Search over biaxial strain in the (001) plane for NaPN2 (I-42d): the volume per atom should come to 11.259 Å³ within 0.020 Å³. Calculations: PBEsol, Quantum ESPRESSO 7.5. Only the settings 0, +1.5, +3 and +4.5 % are open for runs.

At +3 % the calculation gives 11.122 Å³.

The last result is too low, and stretching a crystal usually gives it more volume. The next run therefore uses +4.5 % and gives 11.268 Å³.

That lies close enough to the target of 11.259 Å³, and the search stops here after two runs.

Interpolated, the setting for exactly 11.259 Å³ is about +4.41 %.